The question is which of 13 crystals of space group P3m1 has a minimum direct gap of 0.459 eV, within 0.040 eV. The minimum direct gap is calculated with PBEsol in VASP, one candidate at a time. The following values of the formation energy were calculated earlier. There is one per candidate.

```
candidate	formation energy (eV/atom)
Ca2Mg4Bi3As	-0.6410
HgPbSe2	-0.2192
YScIn2N4	-0.8680
Mg2CdTe2Se	-0.7800
MgZn2HgS4	-0.7747
ZnBe3Se4	-0.7306
LaZnAgAs2	-0.6773
AlIn2As3	-0.2532
Sn2PbTe2Se	-0.3649
Zn5HgTe6	-0.3449
Zn6TeS5	-0.7013
NaLiSe2	-0.8156
Mg5HgSe2S4	-1.1447
```

For crystals of space group P3m1, earlier data link formation energy and minimum direct gap in opposite directions. A higher formation energy mostly comes with a smaller minimum direct gap. The search follows this link. The first crystal tried is Sn2PbTe2Se, with a minimum direct gap of 0.180 eV. The value falls short of the target. The search moves to a lower formation energy. Ca2Mg4Bi3As has −0.6410 eV/atom and gives 0.467 eV. This crystal is the one that was searched for.